Here we ask which of 14 crystals of space group P-3m1 comes within 0.20 eV of a band gap of 2.80 eV. Calculations with PBEsol in Elk 10.4.9 are run for one candidate after another.

For every candidate, the mean atomic mass is known in advance and listed below.

```
candidate,mean atomic mass (u)
SrMg2As2,57.2
ScAl2InO6,31.0
CoNiTe4,104.7
ZnGa2Ni,65.9
Y2O3,45.2
SrSi2Sn2,76.2
La2O3,65.2
CaMg2As2,47.7
Sc2O3,27.6
NbMo2,94.9
Mg2ZnO3,27.0
AlCu2Ag,65.5
Li2AgF3,29.8
AlAg,67.4
```

We can use what earlier results tell us about crystals of space group P-3m1. In these, the ones with a higher mean atomic mass mostly have a smaller band gap, and this steers the search.

Starting with NbMo2, we find a band gap of 0.00 eV. The result is below the target. We therefore move to a lower mean atomic mass and try SrMg2As2 (57.2 u), which gives 1.25 eV. That is too low, so next we take a crystal with a lower mean atomic mass: ScAl2InO6, whose mean atomic mass is 31.0 u. It gives 2.90 eV. This is the crystal we were looking for.